# Matching a wanted ionisation energy among films with (010) faces

Using HSE06 in VASP, I searched 8 films with (010) faces for an ionisation energy of 6.33 eV, within 0.10 eV, one calculation at a time. The atomic positions and cells had been relaxed with r2SCAN before I ran these calculations.

Before choosing, it helps to look at the band gap of the candidates, which earlier calculations have already supplied. The table below gathers them.

```
candidate,crystal structure,film,band gap (eV)
GaIn3Sb2As2(010),Cm,8.8 Å,1.38
MgGeP2(010),Pna2_1,8.2 Å,2.15
Sc5GaN6(010),C2/m,9.4 Å,2.06
Mg5ZnO6(010),Cmmm,12.7 Å,3.93
Al2GaInSb4(010),Cm,4.4 Å,1.83
TaVO5(010),P2_1/m,5.6 Å,3.50
BaNiF4(010),Cmc2_1,7.2 Å,5.35
Si2Ge3Sn(010),Imm2,"18.2 Å, H-capped",1.07
```

For films with (010) faces, earlier results show a clear tendency: a larger band gap mostly comes with a higher ionisation energy. I let this guide the choice.

The search opens with Sc5GaN6(010), whose ionisation energy turns out to be 4.04 eV. The value is too low, so the next candidate has a larger band gap: Mg5ZnO6(010), at 3.93 eV, giving 5.47 eV. A straight line through the last two results puts the target at a band gap of about 5.05 eV. Of the remaining candidates, BaNiF4(010) comes nearest (5.35 eV), and it gives 8.16 eV. After three runs, the search ends without a match. Going by the results so far and the rule I used to steer the search, the crystal I was after should have a band gap between 3.93 eV and 5.35 eV. Yet none of the candidates I had not tried falls in that range. The closest I came was Mg5ZnO6(010), at 5.47 eV.